Shear strain between [001] and [100] as a control on the mean nearest-neighbour distance of Fe3Ni2Pt (Cmmm)

The study seeks the shear strain between [001] and [100] at which Fe3Ni2Pt (Cmmm) has a mean nearest-neighbour distance of 2.491 Å, within 0.001 Å. We run PBEsol in VASP to find it. Runs are available at 0, +1.2, +2.4 and +3.6 % and at no other setting.

We start at 0 % and obtain 2.496 Å. With the first run at an end setting already too high, the search continues in the one direction left open. It tries +2.4 % and obtains 2.486 Å.

A straight line through the last two runs reaches the target at about +1.2 %. The nearest available setting, +1.2 %, gives 2.491 Å. The value is close enough to the target, so the search concludes after three runs.